Calculations with r2SCAN in VASP 6.6.1 are used to determine the thickness of a film with (11-20) faces at which the electron affinity of MgBeSe2 (P3m1) equals 2.436 eV, within 0.006 eV. The settings at which a calculation may be performed are restricted to 5.8, 7.8, 9.7 and 11.6 Å.

The search is begun at 5.8 Å, where 2.803 eV is found. The first run was made at the extreme setting, and the value obtained is too high. Only settings on one side remain, so 9.7 Å is taken next. It gives 2.454 eV. As the previous step was correct in direction but short of the target, the next run is made at 11.6 Å, giving 2.438 eV. The required value, 2.436 eV, is reproduced within the tolerance, and the search is concluded.